Among 13 crystals that contain carbon, the one with an elastic constant C11 of 422.83 GPa, within 20.00 GPa, is sought. The elastic constant C11 is calculated for one candidate at a time, with PET-OMat-S in UPET. Values of formation energy from earlier calculations are available for all candidates. They are shown here.

| candidate | structure | formation energy (eV/atom) |
|---|---|---|
| GeSnC6 | P-42m | 1.19 |
| Ti2CrWC4 | R-3m | -0.41 |
| Ta3MoC4 | Pm-3m | -0.44 |
| Na6TeC | R-3m | 0.19 |
| ZrTaCN | P4/mmm | -1.17 |
| Si3Sn2C5 | P3m1 | 0.32 |
| LiInB2C2 | P-3m1 | 0.01 |
| SiGe2Sn3C2 | P3m1 | 0.50 |
| ScMoC2 | P6_3/mmc | -0.47 |
| Lu2MgC2 | P-3m1 | -0.07 |
| TaNb4C5 | R-3m | -0.55 |
| TiTaC | P3m1 | -0.64 |
| Ti5C2N3 | P-6m2 | -0.95 |

The choice is guided by earlier results for crystals that contain carbon. In these, a higher formation energy mostly went with a lower elastic constant C11. A first calculation is made for Lu2MgC2. It gives 182.18 GPa. The value is too low. The next candidate, Ti5C2N3, has a lower formation energy (-0.95 eV/atom). For it, 432.54 GPa is obtained. This crystal is accordingly the one looked for, and no further crystals are examined.